# A screen of crystals with the rock-salt structure by band gap

We look for a crystal with a band gap of 6.18 eV, allowing 0.20 eV, among 13 crystals with the rock-salt structure. One candidate at a time is calculated with HSE06@PBE in GPAW 26.7.0. The crystal structures were relaxed beforehand with PBEsol, a different method from the one used for the values here.

The following table gives the known mean atomic mass of every candidate.

| candidate | mean atomic mass (u) |
|---|---|
| LiF | 13.0 |
| CaSe | 59.5 |
| CsCl | 84.2 |
| CsI | 129.9 |
| TlF | 111.7 |
| NaF | 21.0 |
| KI | 83.0 |
| TlBr | 142.1 |
| SrSe | 83.3 |
| RbBr | 82.7 |
| TlCl | 119.9 |
| RbI | 106.2 |
| CaS | 36.1 |

For crystals with the rock-salt structure, previous results suggest a simple guide: where the mean atomic mass is higher, the band gap is mostly smaller. The candidates are picked with this in mind.

The first candidate is CsI, with a band gap of 4.94 eV.

The result falls short, and the next choice is RbI, whose mean atomic mass of 106.2 u is lower. It yields 4.83 eV.

The result for RbI moved away from the target, against the rule of thumb, so the mean atomic mass is not all that counts. The search continues. Since the result lies below the target, we turn to a crystal with a lower mean atomic mass. This is CsCl, at 84.2 u, and it gives 6.27 eV.

This crystal meets the target of 6.18 eV, and the search stops after three runs.